We search 16 crystals of space group Imm2 for a mean nearest-neighbour distance of 2.5984 Å, within 0.0300 Å, calculating one candidate at a time with r2SCAN in the unnamed plane-wave code. The mean atomic mass of each candidate is already known and is listed below.

| candidate | mean atomic mass (u) |
|---|---|
| W4SiGe5 | 113 |
| Ga2Te3 | 104 |
| WMoN2 | 77 |
| Zr3Hf3N8 | 66 |
| Al2InAs3 | 66 |
| ZnCd2O3 | 56 |
| In5AsP3N | 76 |
| Mg2Zn2CdS5 | 45 |
| Pd3Rh5Mo | 103 |
| Mg2Zn2CdSe5 | 69 |
| Zr3Mn3Ir3Si2Ge | 95 |
| ScGa2N3 | 38 |
| Al2In3Sb5 | 101 |
| Cd4HgTe4Se | 124 |
| Mg2Zn2CdTe5 | 93 |
| In5As3P2 | 86 |

Since earlier results for crystals of space group Imm2 mostly pair a higher mean atomic mass with a larger mean nearest-neighbour distance, the candidates are chosen accordingly.

A first calculation for Pd3Rh5Mo gives 2.6686 Å. The value is too high, so we turn to Zr3Mn3Ir3Si2Ge, whose mean atomic mass is lower at 95 u. Its result is 2.6405 Å. A linear estimate from the last two results places the target near a mean atomic mass of 83 u. The closest remaining candidate is In5As3P2, at 86 u, with 2.5913 Å. This crystal satisfies the tolerance and is the one looked for, and the search concludes after three runs.